A search for a target volume per atom of KLaRu2O6 (P4/mmm) by adjusting the biaxial strain in the (100) plane

The aim is to find the biaxial strain in the (100) plane at which the volume per atom of KLaRu2O6 (P4/mmm) reaches 11.64 Å³, within 0.02 Å³. Calculations with PBEsol in VASP are used to answer this. At settings other than -3, -2, -1 and 0 %, no runs could be done.

The search begins at 0 %, and the result there is 11.92 Å³. Up to this point the value was too high. It is known that stretching a crystal usually gives it more volume, so the search moved to -2 % and obtained 11.63 Å³. The difference from the target is within the tolerance, and the search was complete after two runs.